Goal: find, among 12 crystals of space group Fm-3m that contain oxygen, one with a lattice parameter a of 8.5426 Å (±0.0200 Å). Each candidate is calculated in turn with PET-OMAD-S in UPET. For all candidates the mean atomic mass is known already:

```
candidate  mean atomic mass (u)
BaSrZr2O6                  50.3
K2TaAsO6                   43.0
BaSrTi2O6                  41.7
Rb2NbBiO6                  56.9
Sr2HfTiO6                  49.8
BaCaTi2O6                  36.9
BaSrHf2O6                  67.8
Ba2LiOsO6                  56.8
RbW2O6                     61.0
WPb3O6                     90.1
Sr2VInO6                   43.7
Sr2ZrTiO6                  41.0
```

The choice uses a trend from earlier results for crystals of space group Fm-3m that contain oxygen: where the mean atomic mass is higher, the lattice parameter a is mostly larger too. I started with Rb2NbBiO6. Its lattice parameter a comes out as 8.2422 Å. Fell short. Next, BaSrHf2O6, whose mean atomic mass is higher at 67.8 u, gives 8.2505 Å. Too low. A higher mean atomic mass should help, so the next candidate is WPb3O6, with a mean atomic mass of 90.1 u. It gives 8.5546 Å. This crystal fits, so the search stops.